Which pressure puts the band gap of ZrSiO4 (I4_1/amd) at 6.28 eV, within 0.05 eV? Calculations with r2SCAN in the unnamed code settle it. Runs are only available at -1, 0, 3, 4.2, 7, 9, 15, 18, 30, 50, 60 and 100 GPa.

The first run, at 0 GPa, gives 5.25 eV. That is too low, and one run doesn't tell which way to go, so I tried 18 GPa: 5.68 eV. A linear estimate from the last two runs points to about 43.1 GPa, so I ran the nearest setting, 50 GPa: 6.19 eV. A straight line through the last two runs reaches the target at about 55.6 GPa. The nearest available setting is 60 GPa, which gives 6.31 eV. That is close enough, so the search stops after four runs.

The runs described above, in order:

```json
[
  {"pressure (GPa)": 0, "band gap (eV)": 5.25},
  {"pressure (GPa)": 18, "band gap (eV)": 5.68},
  {"pressure (GPa)": 50, "band gap (eV)": 6.19},
  {"pressure (GPa)": 60, "band gap (eV)": 6.31}
]
```